# A crystal with a wanted estimated Vickers hardness among crystals of space group Amm2

Among 11 crystals of space group Amm2, we search for one with an estimated Vickers hardness of 8.74 GPa within 0.20 GPa, calculating each candidate separately with PBEsol in VASP 6.6.1.

Earlier calculations give the following values of mean nearest-neighbour distance for the candidates.

```json
[
  {"candidate": "AlIn3As3P", "mean nearest-neighbour distance (Å)": 2.505},
  {"candidate": "Si5Ge3", "mean nearest-neighbour distance (Å)": 2.373},
  {"candidate": "AlGa2InSb4", "mean nearest-neighbour distance (Å)": 2.674},
  {"candidate": "Si5GeSn2", "mean nearest-neighbour distance (Å)": 2.422},
  {"candidate": "Al2In2As3P", "mean nearest-neighbour distance (Å)": 2.472},
  {"candidate": "Al2In2SbAs2P", "mean nearest-neighbour distance (Å)": 2.504},
  {"candidate": "GaB3Sb4", "mean nearest-neighbour distance (Å)": 2.322},
  {"candidate": "GaIn3Sb4", "mean nearest-neighbour distance (Å)": 2.740},
  {"candidate": "GaIn3As2P2", "mean nearest-neighbour distance (Å)": 2.495},
  {"candidate": "Al2In2SbAs3", "mean nearest-neighbour distance (Å)": 2.543},
  {"candidate": "AlGaB2N4", "mean nearest-neighbour distance (Å)": 1.692}
]
```

Earlier results for crystals of space group Amm2 show that those with a larger mean nearest-neighbour distance mostly have a lower estimated Vickers hardness. This guides the choice of the next candidate.

To start, we take GaIn3As2P2, which gives 4.79 GPa. To bring the value up, the next candidate has a smaller mean nearest-neighbour distance: Si5Ge3 (2.373 Å). It returns 8.76 GPa. That result matches the target of 8.74 GPa, and the search stops after two runs.